## Tuning the volume per atom of ZnS (R3m) by changing the biaxial strain in the (11-20) plane

The task: find the biaxial strain in the (11-20) plane at which ZnS (R3m) has a volume per atom of 20.34 Å³, give or take 0.08 Å³. Calculations with PBE, run in VASP 6.6.1, will answer it. In this tutorial, the only settings we can run are -1.5, 0, +1.5 and +3 %.

At +1.5 %, the first run comes out at 20.58 Å³. So far the value is too high. Since stretching a crystal usually gives it more volume, the next setting should lie on the side this points to, so we try -1.5 %. It gives 19.83 Å³.

From the last two runs, a linear estimate puts the target at roughly +0.5 %. We take 0 %, the nearest available setting, and obtain 20.19 Å³. No setting gives a result within the tolerance. The two neighbours 0 % and +1.5 % have results on either side of the target of 20.34 Å³, and 0 % is the closer of them with 20.19 Å³. A straight line between the two results would meet the target at about +0.6 %.

For reference, here are all the runs from this walkthrough, listed in the order they were carried out.

```
strain (%)  volume per atom (Å³)
1.5                        20.58
-1.5                       19.83
0                          20.19
```